At which pressure does the minimum direct gap of In4BrCl3 (P4/mmm) come to 0.25 eV, within 0.02 eV? The question is addressed by calculations with PBEsol, carried out in GPAW 26.7.0. Because the runs were restricted to 0, 1.5, 3 and 4.5 GPa, intermediate settings are not considered here.

The first run, at 0 GPa, gives 0.71 eV. Because the opening run at the extreme end of the range already produced a value above the target, the search could move in one direction only. At 1.5 GPa the result was 0.53 eV. Drawing a straight line through the two most recent results puts the target near 3.8 GPa. The closest setting that can be used, 4.5 GPa, yields 0.26 eV. In total three runs were needed, as this result falls within the tolerance.